The following runs, performed with PBEsol in VASP, seek the pressure that brings the volume per atom of CuSbF4 (Cmmm) to 13.538 Å³, with a tolerance of 0.070 Å³. Calculations are available only at the following settings: 0, 2, 4, 6 and 8 GPa.

The initial setting is 0 GPa, and the corresponding result is 14.640 Å³. So far the result is too high. It is known that pressure lowers the volume per atom. The search therefore moves to 4 GPa, which yields 13.847 Å³. The straight line defined by the last two runs meets the target at approximately 5.6 GPa. The next run is therefore made at 6 GPa, the nearest available setting, giving 13.544 Å³. This lies within the tolerance around the target of 13.538 Å³, and the search ends after three runs.